The task is to find which of 12 crystals with the rock-salt structure has a mean nearest-neighbour distance of 2.135 Å, within 0.030 Å. The mean nearest-neighbour distance is calculated for one candidate at a time, with BEEF-vdW in VASP.

The mean atomic mass is known for all candidates. The table lists it.

| candidate | mean atomic mass (u) |
|---|---|
| ZnSe | 72.18 |
| MgO | 20.15 |
| TiN | 30.94 |
| VC | 31.48 |
| ZnS | 48.72 |
| TaC | 96.48 |
| CrN | 33.00 |
| AlTe | 77.29 |
| GaP | 50.35 |
| PtSe | 137.03 |
| InP | 72.90 |
| CdO | 64.20 |

For crystals with the rock-salt structure, earlier results link mean atomic mass and mean nearest-neighbour distance. A higher value of one mostly comes with a higher value of the other. The choice of candidates follows this.

InP is calculated first. It gives 2.783 Å.

The result is too high. So the search turns to a lower mean atomic mass. The choice is MgO, at 20.15 u. Its result is 2.131 Å.

The result matches the target of 2.135 Å within the tolerance. The search ends with this crystal.